This section determines the biaxial strain in the plane normal to [001] for which BeTe (zinc blende) attains a volume per atom of 21.81 Å³, to within 0.06 Å³, using LDA calculations in the unnamed code. For this question, the available settings are -3, -1.5, -1, -0.5, 0, +0.5 and +1.5 %. Runs at any setting in between cannot be made.

As a starting point, a run at 0 % yields 21.42 Å³. So far the value is too low. Since stretching a crystal usually gives it more volume, the next setting should lie on the side that corrects this, and +0.5 % was chosen. It gave 21.55 Å³. A linear estimate from the last two points puts the target at roughly +1.50 %. The next run is therefore made at +1.5 %, the nearest available setting, and gives 21.80 Å³. With this result the target of 21.81 Å³ is met within the tolerance, and the search ends.